## Ti3MoSi4 (Pmmm): solving for the biaxial strain in the (010) plane at a given mean nearest-neighbour distance

The task is to find the biaxial strain in the (010) plane that puts the mean nearest-neighbour distance of Ti3MoSi4 (Pmmm) at 2.51 Å, with a tolerance of 0.01 Å. We calculate with r2SCAN, using the unnamed plane-wave code. The available settings are -2.25, -1.5, -0.75 and 0 %. There are no runs at any other setting.

Starting point: 0 %, which gives 2.57 Å. Current value: too high. The physics says that stretching a crystal usually moves its atoms apart, so the next setting is −0.75 %, and it yields 2.55 Å. On a straight line through the last two results, the target sits at about −2.25 %. At −2.25 %, the nearest setting, we get 2.51 Å. That meets the target of 2.51 Å within the tolerance, which ends the search.

The table lists every run described above, in the order in which they were made.

| strain (%) | mean nearest-neighbour distance (Å) |
|---|---|
| 0 | 2.57 |
| −0.75 | 2.55 |
| −2.25 | 2.51 |